**Setting the mean nearest-neighbour distance of Ge2TeSe (Cm) with the shear strain between [100] and [010]: a worked example**

The target is a mean nearest-neighbour distance of 2.652 Å for Ge2TeSe (Cm). A deviation of up to 0.001 Å is acceptable. We change the shear strain between [100] and [010] and calculate with r2SCAN in GPAW. Keep in mind that only a few settings are available. They are 0, +1.2, +2.4 and +3.6 %.

Let us start with 0 %. The result is 2.665 Å.

The first run sat at one end of the range of settings, and its result came out too high. That leaves settings on one side only. The next run, at +2.4 %, gives 2.655 Å.

From the last two runs, a linear estimate gives about +3.1 %. The nearest available setting is +3.6 %. It yields 2.652 Å.

This value lies within the tolerance. The search ends after three runs.